# Selecting one of the crystals of space group P3m1 by its maximum atomic spin moment

To find which of 8 crystals of space group P3m1 has a maximum atomic spin moment of 2.3 μB within 0.1 μB, candidates are calculated one at a time with RPBE in SIESTA. Structural relaxation was done beforehand with PBEsol, a different method from that of the calculations themselves. Earlier calculations provide the density of states near the Fermi level for all candidates, shown in the table.

| candidate | DOS within 0.2 eV of the Fermi level (states/eV per atom) |
|---|---|
| MnSnBiN | 0.52 |
| MgCu3O4 | 0.92 |
| NiCuAg | 0.63 |
| CoNiPd | 1.19 |
| AlCoRh | 0.89 |
| MnSnAsN | 0.33 |
| MnSnPN | 0.50 |
| MgCo3O4 | 0.57 |

For crystals of space group P3m1, earlier results suggest that the maximum atomic spin moment is mostly smaller where the density of states near the Fermi level is higher. The choice of candidates follows this trend.

1. The calculation for MnSnAsN, the first candidate, gives 3.0 μB.
2. Since the value is too high, the search turns to a higher density of states near the Fermi level, choosing MnSnPN (0.50 states/eV per atom). It gives 2.3 μB.

That matches the target of 2.3 μB, and the search stops with this crystal.